Sought: the biaxial strain in the (001) plane that gives TiCd (P4/nmm) a Drude plasma energy of 4.15 eV ± 0.03 eV. Method: PBEsol. Program: the unnamed code. Calculations are available only at 0, +1, +2 and +3 %.

The search begins at +2 % with a result of 4.07 eV. The result lies below the target. To find out which way the value moves, a run at 0 % is made, giving 4.30 eV. The straight line through the previous two results meets the target at roughly +1.3 %, so the next run is at +1 %, the closest setting available. It gives 4.20 eV. No available setting reaches 4.15 eV within the tolerance. The two results that enclose it come from the neighbouring settings +1 % and +2 %. +1 % is the closer one, with 4.20 eV. Linear interpolation places the target at about +1.4 %.